Tuning the volume per atom of ZrHfGe2O8 (I-4) through the biaxial strain in the (001) plane

We ask at which biaxial strain in the (001) plane the volume per atom of ZrHfGe2O8 (I-4) reaches 10.51 Å³ within 0.01 Å³, and answer this with SevenNet-0 calculations in SevenNet. We compute this quantity only at -2.25, -1.5, -0.75 and 0 %.

A first calculation at 0 % gives 10.68 Å³. So far the value is too high. The known trend that stretching a crystal usually gives it more volume points toward -0.75 %, and the run there produces 10.60 Å³. The straight line through the two most recent points crosses the target at roughly -1.59 %. Running at -1.5 %, as close as the settings allow, gives 10.51 Å³. The result meets the tolerance, and no further runs are needed.